Finding a crystal with a chosen shear modulus among crystals of space group Imm2

PBE calculations in CP2K, one candidate at a time, are used to find which of 10 crystals of space group Imm2 has a shear modulus of 84.6 GPa to within 3.0 GPa. Each candidate's volume per atom is already known from earlier calculations, as listed below.

\begin{tabular}{lr}
\hline
candidate & volume per atom (Å³) \\
\hline
Ge9Pb & 25.785 \\
Al3SbAs2 & 25.751 \\
GeSn3Pb2 & 36.800 \\
Al2InSb3 & 32.362 \\
AlGaInN3 & 12.783 \\
B3PN2 & 7.777 \\
Al2GaAsP2 & 21.837 \\
Ge3Sn3Pb4 & 35.291 \\
Al2GaSb2As & 28.092 \\
Al2InAs3 & 25.453 \\
\hline
\end{tabular}

The choice of candidates follows a trend seen earlier for crystals of space group Imm2. Those with a larger volume per atom mostly have a lower shear modulus.

1. Starting with Al2GaSb2As: 32.5 GPa.
2. The result is too low. Moving to a smaller volume per atom, Al2GaAsP2 at 21.837 Å³ gives 47.0 GPa.
3. Below target. Next is AlGaInN3, with a smaller volume per atom of 12.783 Å³: 83.9 GPa.

This crystal meets the target within the tolerance. The search stops here.